The band gap of SiO2 (I-42d) depends on the biaxial strain in the (001) plane, and PBE runs in CP2K are used to find where it reaches 5.689 eV, within 0.004 eV. Runs are available only at the following settings: 0, +0.5, +1 and +1.5 %.

At +1.5 %, the first run yields 5.633 eV. With the first run at an end of the range and its value too low, only one direction is left to explore. The workflow continues with +1 %: 5.656 eV.

A straight line through the last two runs reaches the target at about +0.28 %. The nearest available setting is +0.5 %, which gives 5.687 eV. This is within the tolerance of the target, and the search ends after three runs.